**Ionisation energy screening across single layers**

Target: ionisation energy equal to 5.8 eV within 0.1 eV, among 10 single layers. Method HSE06@PBE, code GPAW 26.7.0, one candidate per run. Before these calculations, all crystal structures were relaxed with PBE.

Known band gaps from earlier calculations, per candidate:

| candidate | band gap (eV) |
|---|---|
| Hg2WO4 | 4.014 |
| BN | 5.650 |
| GaP | 2.107 |
| Bi3SbSe6 | 1.201 |
| SiGeSn2Se4S4 | 0.992 |
| LuBiI6 | 3.838 |
| BrO3 | 2.579 |
| Ga3SeS2 | 2.976 |
| Ga2NCl | 3.120 |
| SnPS3 | 2.272 |

For single layers, previous results show a trend: larger band gap, mostly higher ionisation energy. The choice of candidates follows it.

The first run, for LuBiI6, gives 7.1 eV. The result is too high. GaP, whose band gap is 2.107 eV and so smaller, gives 5.8 eV. That is close enough to 5.8 eV to be within the tolerance, so this crystal is the one sought.